### Determination of the biaxial strain in the (001) plane at which ZrHf2TiO8 (P-42m) attains a target in-plane stress

The aim was to find the biaxial strain in the (001) plane for which the in-plane stress of ZrHf2TiO8 (P-42m) equals -5.7 GPa to within 1.0 GPa. To this end, MACE-MPA-0 calculations were run with MACE. For this search, computations are limited to the settings -2.4, -1.2, +1.2 and +2.4 %.

The first run, at +1.2 %, gave 5.0 GPa. So far the result is too high. It is known that more stretching needs more tensile stress. Accordingly, -1.2 % is chosen as the next setting, and -5.4 GPa is obtained. The target of -5.7 GPa is thus met within the tolerance, and the search is ended after two runs.